The question addressed here is at which pressure the lattice parameter c of MgAlInO4 (R3m) reaches 25.077 Å, within 0.010 Å, and it is answered by PBEsol calculations in VASP 6.6.1. Calculations are available only at 0, 2, 4 and 6 GPa, so the answer can be given only in terms of these settings.

At 0 GPa, the initial run produces 25.172 Å. The value obtained so far is too high, and since pressure usually shortens the lattice parameters, the next run was placed at 4 GPa, which gave 24.976 Å. A linear estimate from the two latest runs gives about 1.9 GPa for the target, and the nearest available setting, 2 GPa, produces 25.072 Å. The result is thus within the tolerance, which concludes the search after three runs.

For reference, the table that follows lists every run discussed so far, arranged in the sequence in which it was performed.

| pressure (GPa) | c (Å) |
|---|---|
| 0 | 25.172 |
| 4 | 24.976 |
| 2 | 25.072 |